LaAlO3 (cubic perovskite): reaching a set minimum direct gap by adjusting strain along [001] under uniaxial stress

I am looking for the strain along [001] under uniaxial stress at which the minimum direct gap of LaAlO3 (cubic perovskite) comes to 3.626 eV (within 0.010 eV), using PBE in Quantum ESPRESSO. My runs are restricted to 0, +1, +2 and +3 %.

I started at +1 %, which gives 3.521 eV. The value is below the target, and with a single point I cannot tell which way to move. I tried 0 % next and got 3.624 eV. This meets the target within the tolerance, so I concluded the search after two runs.